Looking through crystals of space group Aea2 that contain oxygen for a target value of lattice parameter a

Question: which of 13 crystals of space group Aea2 that contain oxygen has a lattice parameter a of 4.929 Å, within 0.040 Å? The lattice parameter a is calculated for one candidate at a time, with PBE+U in VASP. The mean atomic mass, already known, is listed for each candidate:

```
candidate	mean atomic mass (u)
Cr2MoO6	33
CoCu5O4	44
BaLaCoO4	57
Sr3NbCoO7	44
CaNb2Cr2O9	34
MnCu5O4	44
Sr3VCoO7	40
Ba2Tl2NiO6	76
Na2Li3MnO4	19
SrNb2Ni2O9	38
Li5MnO4	15
BaGd2Ta2O9	68
Ba3TaMnO7	63
```

Choice of candidate uses a trend from earlier results: among crystals of space group Aea2 that contain oxygen, those with a higher mean atomic mass mostly have a larger lattice parameter a.

First candidate: Sr3NbCoO7, with a lattice parameter a of 5.539 Å.

To bring the value down, Na2Li3MnO4 is chosen (mean atomic mass 19 u, lower). Result: 4.930 Å.

This is the crystal that was looked for, so the search stops here.